### Searching among crystals that contain niobium for a given bulk modulus

Which of 9 crystals that contain niobium reaches a bulk modulus of 222.09 GPa, within 5.00 GPa, is settled by calculation. With PET-MAD-S 1.6 in UPET, the candidates are treated one at a time. The following table gives, for each candidate, the formation energy obtained in earlier calculations.

```
candidate          formation energy (eV/atom)
TaNbAsP (Pm)                            -0.89
HfNb2Mo3N6 (P3m1)                       -0.88
Nb2Mo3 (C2/m)                           -0.04
NbVB4 (Immm)                            -0.75
TiNbSi2 (Pmmm)                          -0.43
Nb5CN4 (R-3m)                           -1.06
Nb6InPb (Pm-3)                          -0.03
Ti2Nb3N5 (C2/m)                         -1.50
Hf2TaNbN4 (P3m1)                        -1.61
```

Earlier results for crystals that contain niobium show that those with a higher formation energy mostly have a lower bulk modulus. This guides the choice of the next candidate.

For Ti2Nb3N5, the first candidate, the calculation gives a bulk modulus of 273.37 GPa.

The result lies above the target. We therefore turn to a crystal with a higher formation energy, namely Nb5CN4 (-1.06 eV/atom), and obtain 271.99 GPa.

Too high. Following the rule of thumb, we choose NbVB4, whose formation energy of -0.75 eV/atom is higher, and find 220.56 GPa.

NbVB4 meets the target with 220.56 GPa, after three runs.